Using MACE-MPA-0 in MACE 0.3.16, we search for the strain along [11-20] under uniaxial stress at which the density of NiCu9 (P-6m2) equals 8.752 g/cm³ within 0.006 g/cm³. Calculations can be run at -2, -1, 0, +1 and +2 % and at no other settings.

Starting at −1 % gives 8.833 g/cm³. It is known that stretching a crystal usually lowers its density. With the value too high, the next setting is +1 %, and it gives 8.775 g/cm³. The last two runs, joined by a straight line, point to about +1.8 %. The nearest setting available is +2 %, which gives 8.752 g/cm³. 8.752 g/cm³ at +2 % meets the target of 8.752 g/cm³. Total: three runs.